Of 12 crystals that contain gold, one was sought with a density of 15.16 g/cm³, within 0.40 g/cm³. The density was calculated candidate by candidate, using PBEsol in Quantum ESPRESSO.

The table gives the known mean atomic mass of every candidate.

| candidate | structure | mean atomic mass (u) |
|---|---|---|
| CaAuAs | P6_3mc | 104.0 |
| Mn3Zn4Au | Cmmm | 77.9 |
| Ag9Au5 | P3m1 | 139.7 |
| AgAu | Pm | 152.4 |
| NaAuS | P6_3/mmc | 84.0 |
| CrAu3 | Cu3Au type | 160.7 |
| FeNi2Au | R-3m | 92.6 |
| AuF | rock salt | 108.0 |
| Zn2NiAu | Heusler | 96.6 |
| Cs3Zr3Cu2AuN6 | C222 | 72.0 |
| NaAuC2N2 | R-3 | 45.3 |
| CoAuC4 | R-3m | 50.7 |

Earlier results for crystals that contain gold showed that those with a higher mean atomic mass mostly had a higher density. This guided the choice of candidates. The first crystal calculated was NaAuC2N2, with a result of 4.43 g/cm³. Result too low. Moved to a higher mean atomic mass with AgAu (152.4 u): 15.09 g/cm³. That matched the target of 15.16 g/cm³ within the tolerance, and the search among crystals stopped here.